Using PBE+D4 in CP2K, we searched for the strain along [0001] under uniaxial stress that brings the minimum direct gap of NaS (P6_3/mmc) to 1.18 eV, with a tolerance of 0.01 eV. Our runs are restricted to -1, -0.5, 0, +0.5 and +1 %, which means any answer must come from among these points.

The search opened with a run at −1 %, which gave 1.23 eV.
After the first run, made at an extreme of the range, came out too high, the direction of the search was fixed, and the following run at −0.5 % produced 1.20 eV.
The last two runs, joined by a straight line, point to about −0.17 %. At 0 %, the nearest setting we could use, the calculation gave 1.18 eV.
That is close enough to the target of 1.18 eV, and no further runs were needed.